Among 15 crystals that contain boron, I look for one with a volume per atom of 14.209 Å³, allowing 0.200 Å³ either way. Each candidate is calculated separately with PBEsol in GPAW. For every candidate I already know the mean atomic mass, as the following table shows.

<table>
<tr><th>candidate</th><th>structure</th><th>mean atomic mass (u)</th></tr>
<tr><td>TaV3B4</td><td>Imm2</td><td>47.1</td></tr>
<tr><td>WB4</td><td>Immm</td><td>45.4</td></tr>
<tr><td>VB</td><td>Cmcm</td><td>30.9</td></tr>
<tr><td>LuRh3B</td><td>Pm-3m</td><td>98.9</td></tr>
<tr><td>CuBO2</td><td>I-42d</td><td>26.6</td></tr>
<tr><td>Al2CuB6</td><td>C2/m</td><td>20.3</td></tr>
<tr><td>Ta3W3B2P2</td><td>Amm2</td><td>117.8</td></tr>
<tr><td>NbBO4</td><td>I4_1/amd</td><td>28.0</td></tr>
<tr><td>ZrAlB4</td><td>Pmmm</td><td>26.9</td></tr>
<tr><td>MoB4</td><td>Immm</td><td>27.8</td></tr>
<tr><td>Sc3BBi</td><td>Pm-3m</td><td>70.9</td></tr>
<tr><td>VB2</td><td>P6/mmm</td><td>24.2</td></tr>
<tr><td>VBC2</td><td>P3m1</td><td>21.4</td></tr>
<tr><td>NiPd7B4</td><td>Cm</td><td>70.6</td></tr>
<tr><td>BBiO4</td><td>I-4</td><td>47.3</td></tr>
</table>

Earlier results on crystals that contain boron link a higher mean atomic mass to a larger volume per atom in most cases, and I rely on that when picking candidates.

First I calculate CuBO2, which gives 7.995 Å³. That is too low, so I turn to a crystal with a higher mean atomic mass: NiPd7B4, whose mean atomic mass is 70.6 u. It gives 12.105 Å³. A linear estimate based on the last two results points to a mean atomic mass of about 93.1 u. With 98.9 u, LuRh3B is the closest candidate left. It gives 14.112 Å³. This crystal meets the requirement, so no further candidates need to be checked.